For ZrSeS (P3m1), the aim is to find the strain along [11-20] under uniaxial stress at which the volume per atom comes to 24.424 Å³, within 0.030 Å³, using optB88-vdW calculations in CP2K. Within this work, runs are possible at -2.4, -1.2, 0, +1.2 and +2.4 % and at no other settings.

The first run, at 0 %, gives 24.237 Å³. It is known that stretching a crystal usually gives it more volume. With the present value too low, the next run therefore uses +1.2 %, which yields 24.404 Å³. Here the tolerance is met, and the search stops after two runs in total.